## A survey of films that contain carbon for a prescribed ionisation energy

To find a crystal with an ionisation energy of 5.0 eV, within 0.1 eV, among 10 films that contain carbon, the candidates are calculated successively with HSEsol in VASP. The crystal structures had been relaxed beforehand with PBEsol.

Previous calculations supply the following values of the band gap for the candidates.

```
candidate         crystal structure              film  band gap (eV)
SnC(10-10)                   P6_3mc  12.3 Å, H-capped            2.5
Al4C3(11-20)                   R-3m             8.3 Å            1.7
Si3PbC4(11-20)                 P3m1             8.1 Å            0.8
Al2CO(11-20)                  P-6m2             5.2 Å            2.7
Al6SeC3S2(10-10)               P31m             5.2 Å            1.5
Al2CS(11-20)                    R3m             3.4 Å            2.6
Si3GeC2(010)                     Cc            15.1 Å            0.3
VInC2(11-20)                    R3m             8.5 Å            0.8
SiC(11-20)                 wurtzite  10.8 Å, H-capped            3.6
TiSiC2(11-20)                  P3m1             6.5 Å            1.7
```

For films that contain carbon, earlier results suggest that a larger band gap usually accompanies a higher ionisation energy, and the candidates are chosen with this in mind.

For Si3PbC4(11-20), the first candidate, the calculation yields 4.7 eV. To raise the result, the search moves to a larger band gap, selecting Al4C3(11-20) (1.7 eV). The value obtained is 5.3 eV. The last two results, joined by a straight line, point to a band gap of about 1.2 eV. This is best matched among the remaining candidates by Al6SeC3S2(10-10) (1.5 eV), for which the value is 5.0 eV. This identifies the crystal sought, and the search concludes after three runs.